The aim is to find the strain along [1-100] under uniaxial stress that brings the band gap of ZnSnO3 (R3c) to 2.190 eV, within a tolerance of 0.010 eV. The calculations are carried out with AK13 in VASP. The geometries were not relaxed in these calculations but taken from an earlier relaxation with r2SCAN. Only the settings 0, +1.5, +3 and +4.5 % were available for the calculations.

At 0 %, the result was 2.252 eV.

Because the first run was made at the extreme setting and its result was too high, the search can proceed in one direction only. The run at +3 % followed and gave 2.126 eV.

The last two results, joined by a straight line, indicate roughly +1.5 %. At +1.5 %, the closest setting, the result was 2.192 eV.

The result agrees with the target of 2.190 eV within the tolerance, so no further runs are needed. The search took three runs.